# Finding a crystal with a given elastic constant C11 among crystals that contain calcium

Exercise: which of 9 crystals that contain calcium has an elastic constant C11 of 197.3 GPa, within 10.0 GPa? The elastic constant C11 is calculated with MACE-MPA-0 in MACE, one candidate at a time. From earlier calculations, each candidate has a known formation energy. The table gives them.

```
candidate	formation energy (eV/atom)
Ca3Li3CdPb (R-3m)	-0.14
CaHfO3 (cubic perovskite)	-3.41
CaCuSe2 (P4/mmm)	-0.92
BaCaNb2O6 (P4/mmm)	-2.86
CaTa3Pb2O9 (P4/mmm)	-2.47
BaCaCd2O4 (P4/mmm)	-1.83
Ca3ZnO (Pm-3m)	-1.28
CaAg4Sb2 (R-3m)	-0.28
Ba2Ca2BiSbS (I4mm)	-1.34
```

Among crystals that contain calcium, a higher formation energy mostly goes with a lower elastic constant C11. This is known from earlier results, and it guides our choice.

1. The search begins with Ba2Ca2BiSbS, which gives 69.4 GPa.
2. The result lies below the target. So we turn to CaTa3Pb2O9, which has a lower formation energy of -2.47 eV/atom. Its value is 317.9 GPa.
3. By a linear estimate, the target needs a formation energy of about -1.92 eV/atom. The nearest crystal left is BaCaCd2O4, with -1.83 eV/atom. Its value is 192.6 GPa.

This crystal is the one we were looking for.